The question here is which of 13 crystals of space group P3m1 has a band gap of 1.035 eV, within 0.080 eV. The band gap is calculated with HSE03 in VASP 6.6.1, one candidate at a time. The structures used here are not relaxed with the same method. They were relaxed earlier with PBEsol. The mean atomic mass of each candidate is already known and is listed below.

| candidate | mean atomic mass (u) |
|---|---|
| ScAl2N3 | 23.49 |
| CdHgTeS | 118.16 |
| BePbSeS | 81.81 |
| AlGaInP3 | 50.74 |
| Cd6Te2Se3S | 99.89 |
| AlInSbN | 69.39 |
| BaAlGeH | 59.49 |
| MnCdTe2 | 105.64 |
| AlIn3SbAs3 | 89.75 |
| Al2InBN4 | 29.45 |
| MnCdSe2 | 81.32 |
| MnCdS2 | 57.87 |
| Ge11Sn | 76.47 |

Among crystals of space group P3m1, a higher mean atomic mass has mostly gone with a smaller band gap in earlier results. We use this to pick the next candidate.

Starting with AlInSbN, we obtain 0.000 eV. Since the value falls short of the target, AlGaInP3 was taken next because of its lower mean atomic mass of 50.74 u. The result is 1.805 eV. A straight line through the two latest results meets the target at a mean atomic mass of about 58.70 u, so the next candidate is BaAlGeH, at 59.49 u. It yields 1.079 eV. The search therefore ends with this crystal.